# Tuning the minimum direct gap of Al2GaBN4 (P-6m2) by pressure

Calculations with HSE06+D3(BJ) in the unnamed code were used to determine at which pressure the minimum direct gap of Al2GaBN4 (P-6m2) came to 3.21 eV, within 0.01 eV. The structures used here had previously been relaxed with PBE+D3(BJ). Runs were possible at 0, 1, 2, 3 and 4 GPa and at no intermediate or further settings.

The first value obtained, at 2 GPa, was 3.15 eV. The value lay below the target, but one run did not indicate the direction of change. A second run at 3 GPa gave 3.21 eV. This met the target within the tolerance, which concluded the search.